At which biaxial strain in the (0001) plane does the density of SiC (P6_3mc) come to 3.22 g/cm³, within 0.01 g/cm³? This was determined from PET-OMAD-S calculations in UPET 0.3.1. Only the settings -1, 0, +1 and +2 % are accessible in the present set of runs.

The first run, at -1 %, gives 3.27 g/cm³. At this stage the result was too high. It is known that stretching a crystal usually lowers its density, so +1 % was chosen next, giving 3.16 g/cm³. The linear estimate from the last two runs is about -0.1 %. Choosing the nearest setting, 0 %, gives 3.22 g/cm³. This lies within the tolerance, and the search for 3.22 g/cm³ ended after three runs.

All calculations from this search appear in the following table, in the order in which they were run.

\begin{tabular}{lr}
\hline
strain (\%) & density (g/cm³) \\
\hline
-1 & 3.27 \\
1 & 3.16 \\
0 & 3.22 \\
\hline
\end{tabular}